## Searching crystals of four elements for a target bulk modulus

Among 12 crystals of four elements, I look for a bulk modulus of 70.8 GPa within 9.0 GPa. Each candidate is calculated in turn with PET-MAD-S 1.6 in UPET. For each candidate, earlier calculations provide the mean nearest-neighbour distance, which I list below.

```
candidate    structure  mean nearest-neighbour distance (Å)
Zr2Ta4WC7           Cm                               2.2290
Cd6Te3Se2S        C2/m                               2.8732
MgZrAlIr         F-43m                               2.7930
Mg3Zn5CdSe9       P31m                               2.4869
Ti6VW3Si6         P312                               2.5308
Sr2Ca2SiGe      Pmn2_1                               3.1155
Ru2SnSeS2           Pc                               2.3779
Al2In2BAs5         R3m                               2.3823
NbW2CN2          P-6m2                               2.1952
K6NbVSe8            R3                               2.7037
Si4Ge4PbC           Cm                               2.2467
Si7Ge3Sn3C          Cm                               2.2912
```

I guide the selection by a trend seen in earlier results for crystals of four elements: a larger mean nearest-neighbour distance mostly comes with a lower bulk modulus. For the first candidate, Mg3Zn5CdSe9, the calculation gives 53.9 GPa. Too low. A crystal with a smaller mean nearest-neighbour distance comes next, namely Al2In2BAs5 at 2.3823 Å, which gives 67.0 GPa. I therefore take this crystal as the one I was looking for, since its result meets the target within the tolerance. In total I made two runs.